Finding the biaxial strain in the (100) plane at which ZnAlGaO4 (Imma) has the wanted volume per atom

For ZnAlGaO4 (Imma), the task is to tune the biaxial strain in the (100) plane until the volume per atom is 10.068 Å³, within 0.040 Å³. Each setting is calculated with PBEsol in VASP 6.6.1. The calculations can be done at 0, +1.5, +3 and +4.5 % and at no other settings.

Our first calculation was done at 0 %. It gives 9.942 Å³. Our current value was too low. Physics helps here: stretching a crystal usually gives it more volume. That fixes the side of the next setting, +3 %, and the run there gave 10.348 Å³. The last two runs define a straight line that crosses the target at about +0.9 %. At +1.5 %, the closest setting we can use, the result is 10.139 Å³. Settings 0 % and +1.5 % sit next to each other and their results enclose the target of 10.068 Å³. Neither is close enough to count. The nearer one is +1.5 %, which gave 10.139 Å³. Drawing a straight line between the two results, the target would be met at roughly +1.0 %.